### Selection among crystals that contain vanadium by maximum atomic spin moment

The aim is to identify which of 9 crystals that contain vanadium has a maximum atomic spin moment of 1.725 μB, within 0.070 μB. The maximum atomic spin moment is calculated for one candidate at a time, using PW91 in VASP 6.6.1. The crystal structures used in these calculations had previously been relaxed with PBEsol.

Earlier calculations provide the density of states near the Fermi level for every candidate, as summarised in the following table.

| candidate | structure | DOS within 0.2 eV of the Fermi level (states/eV per atom) |
|---|---|---|
| TiVO4 | Cmmm | 0.48 |
| VBiSe4 | Cmmm | 0.74 |
| SrVO3 | cubic perovskite | 0.32 |
| VAlAsN | P3m1 | 0.55 |
| VSe | wurtzite | 0.76 |
| VSe | rock salt | 1.53 |
| V2Cu3Ir3 | P-4m2 | 0.95 |
| V2SeO2 | I4/mmm | 0.50 |
| VSe | NiAs type | 1.03 |

Among crystals that contain vanadium, a higher density of states near the Fermi level has mostly been found together with a larger maximum atomic spin moment in earlier results, and the search is directed accordingly.

VAlAsN is taken as the first candidate. The calculated maximum atomic spin moment is 1.817 μB.

This is too high, so a crystal with a lower density of states near the Fermi level is chosen next: V2SeO2, with a density of states near the Fermi level of 0.50 states/eV per atom. It gives 1.752 μB.

The value agrees with the target of 1.725 μB within the tolerance, so this crystal is the one being looked for.